### Screening aluminium-doped crystals that contain oxygen for a target change in volume per atom

To find a crystal among 12 aluminium-doped crystals that contain oxygen whose change in volume per atom equals -1.06 % within 0.10 %, we calculated the change in volume per atom candidate by candidate using CHGNet 0.3.0 in the chgnet package. Values of the distance to the site's neighbours for all candidates are available from earlier calculations and are listed below.

| candidate | crystal structure | defect | mean distance to neighbours (Å) |
|---|---|---|---|
| SiGeO4 | Cmmm | Al-doped, cell of 24 atoms | 1.89 |
| GeNi2O4 | spinel | Al-doped, cell of 28 atoms | 1.95 |
| ZnN2O6 | Pa-3 | Al-doped, cell of 36 atoms | 1.92 |
| MgZn4O5 | R3m | Al-doped, cell of 30 atoms | 1.82 |
| Ti2CoNiO6 | R3 | Al-doped, cell of 40 atoms | 1.96 |
| Mg3ZnO4 | Pmm2 | Al-doped, +0.75% biaxial strain in the (010) plane, cell of 32 atoms | 1.90 |
| HfGeO4 | I4_1/a | Al-doped, cell of 24 atoms | 1.81 |
| ZrHfGeSnO8 | I-4 | Al-doped, cell of 48 atoms | 1.85 |
| CdSnO3 | R32 | Al-doped, cell of 30 atoms | 1.98 |
| WSiO4 | I-4m2 | Al-doped, cell of 24 atoms | 1.75 |
| Ba2TiPbO6 | P4mm | Al-doped, cell of 40 atoms | 1.89 |
| LuScSi2O7 | C2 | Al-doped, cell of 44 atoms | 1.76 |

Earlier results for aluminium-doped crystals that contain oxygen link a larger distance to the site's neighbours to a smaller change in volume per atom in most cases, and this tendency served as a guide in choosing among them.

We began with Al-doped WSiO4, for which the calculation yields 6.85 %.

As the value lies above the target, the search continued with Al-doped CdSnO3, which has a larger distance to the site's neighbours of 1.98 Å and gives -2.83 %.

Going by a linear estimate through the last two results, the target lies at a distance to the site's neighbours near 1.94 Å. Among the remaining crystals, Al-doped GeNi2O4 is closest with 1.95 Å, and it gives -0.56 %.

A straight line through the last two results puts the target at a distance to the site's neighbours of about 1.96 Å. Of the candidates left, Al-doped Ti2CoNiO6 comes nearest, with 1.96 Å. It gives -1.06 %.

This crystal is therefore the one sought, and the search ended after four runs.